For BiSb3Te4Se2 (single layer), the share of Sb replaced by Sc is sought at which the formation energy equals −0.35 eV/atom to within 0.06 eV/atom. The runs use PBE in GPAW 26.7.0. Calculations can be done at 0, 33.3, 66.7 and 100 % and at no other setting.

The search begins at 0 %, with a result of −0.21 eV/atom.

A value that is too high at the outermost setting leaves a single direction open. The search therefore continues with 33.3 % and obtains −0.51 eV/atom. No available setting meets the target. The target of −0.35 eV/atom falls between the results of the neighbours 0 % and 33.3 %, neither of which is close enough, and the nearer one is 0 % at −0.21 eV/atom. Linear interpolation places the target at about 16 %.